Finding the share of N replaced by As that gives NbN (I4_1md) a chosen volume per atom

This section searches for the share of N replaced by As that brings the volume per atom of NbN (I4_1md) to 17.6 Å³, to within 0.3 Å³, using PET-MAD-S 1.6 calculations in UPET. Only the settings 0, 25, 50, 75 and 100 % are available for runs.

Starting at 50 %, the calculation gives 15.3 Å³.

The value is too low, but one run alone does not show the direction. A run at 100 % follows and gives 17.6 Å³.

This meets the target of 17.6 Å³ within the tolerance, and no further runs are needed.